At which biaxial strain in the (001) plane does the volume per atom of Zr2N2O (P2_1/m) reach 12.74 Å³, within 0.04 Å³? Calculations with PBE in the unnamed plane-wave code answer this. Runs are possible only at -3, -1.5, 0, +1.5 and +3 %.

At 0 %, the first run yields 12.93 Å³. The value so far is too high. We know that stretching a crystal usually gives it more volume. This points to −3 % as the next setting. It gives 12.54 Å³.

A straight line through the last two runs reaches the target at about −1.5 %. The nearest available setting is −1.5 %. It gives 12.71 Å³. This result meets the target. The search stops after three runs.